**TaMn6Al3As3 (P-6m2): density of states near the Fermi level as a function of biaxial strain in the (0001) plane**

The question addressed was at what biaxial strain in the (0001) plane the density of states near the Fermi level of TaMn6Al3As3 (P-6m2) would be 0.82 states/eV per atom, with a tolerance of 0.01 states/eV per atom. It was answered by a series of PBEsol calculations in Quantum ESPRESSO 7.5. No settings other than -3.6, -2.4, -1.2 and 0 % could be used for the runs.

A first calculation was carried out at 0 % and gave 0.66 states/eV per atom.

Because the opening run sat at an extreme of the range and its result fell short of the target, the search continued from the one side left open. Setting -1.2 % was tried next and yielded 0.70 states/eV per atom.

Continuing in the same direction, the next calculation was carried out at -2.4 % and gave 0.76 states/eV per atom.

A straight line through the last two results reached the target at about -3.6 %. The nearest available setting was -3.6 %, which gave 0.82 states/eV per atom.

The search was completed at -3.6 %, where the value of 0.82 states/eV per atom met the target.